The question is at which isotropic strain the energy above the undeformed crystal of TiO2 (rutile) reaches 10 meV/atom, within 3 meV/atom. I answered it with LDA calculations in the unnamed code. Keep in mind that runs are only possible at +0.6, +1.2, +1.8, +2.4 and +3 %, so the answer has to be one of those settings.

First run: +3 %, giving 57 meV/atom. The current value is too high, and the energy rises as the crystal is deformed further. That makes +1.8 % the sensible next step. It gave 22 meV/atom. Still not there, though the change went the right way. The next run, at +1.2 %, gives 10 meV/atom. This one is inside the tolerance, which ends the search.